# Which of the crystals of three elements came closest to the wanted minimum direct gap

In this example we had 9 crystals of three elements and wanted to find one with a minimum direct gap of 2.74 eV, within 0.07 eV. We calculated the minimum direct gap with vdW-DF-cx in Quantum ESPRESSO, one candidate at a time. Before these calculations, the crystal structures had been relaxed with r2SCAN.

The table below lists the mean atomic mass of each candidate, which was already known before the search.

```
candidate     structure  mean atomic mass (u)
InAgO2             R-3m                  63.7
VAg3O4             C2/c                  54.8
Sc3InO6              Pm                  34.6
YNbO4              P2_1                  41.0
NbRhGe     half-Heusler                  89.5
NbRhPb     half-Heusler                 134.3
GaAgO2             R-3m                  52.4
Ca2ZnN2          I4/mmm                  34.7
NbRhSi     half-Heusler                  74.6
```

We used a trend seen in earlier results for crystals of three elements: those with a higher mean atomic mass mostly had a smaller minimum direct gap. This guided which candidate we picked. The search started with NbRhPb. The calculation gave 1.00 eV. The result was below the target. We therefore picked InAgO2, with a lower mean atomic mass of 63.7 u, and got 0.99 eV. Here the rule of thumb failed: the result for InAgO2 was further from the target than before. Other things besides the mean atomic mass played a part, so we went on. Since the value was too low, the next candidate needed a lower mean atomic mass. We took Sc3InO6 (34.6 u), which gave 2.78 eV. This crystal met the target of 2.74 eV within the tolerance, so we stopped.